### Locating a crystal with a given minimum direct gap among crystals of space group P3m1 that contain oxygen

Which of 9 crystals of space group P3m1 that contain oxygen has a minimum direct gap of 4.28 eV, to within 0.10 eV? We calculate the minimum direct gap with WC in GPAW 26.7.0, one candidate at a time. The geometries used here come from an earlier relaxation with PBE. As a guide, the following table lists the mean atomic mass of each candidate, which is known beforehand.

| candidate | mean atomic mass (u) |
|---|---|
| MgZnCdO3 | 41.7 |
| LaScO3 | 46.4 |
| MgZnO2 | 30.4 |
| LaLuY2O6 | 58.8 |
| HfTiSn2O8 | 49.3 |
| LaLuO3 | 72.4 |
| LaYO3 | 55.2 |
| La2LuYO6 | 63.8 |
| ZnBeO2 | 26.6 |

The choice is guided by what earlier results show for crystals of space group P3m1 that contain oxygen, namely that a higher mean atomic mass mostly comes with a larger minimum direct gap.

We calculate LaScO3 first and obtain 3.59 eV. That is too low, so next we take a crystal with a higher mean atomic mass: LaYO3, whose mean atomic mass is 55.2 u. It gives 4.35 eV. This is the crystal we were looking for, and the search ends here.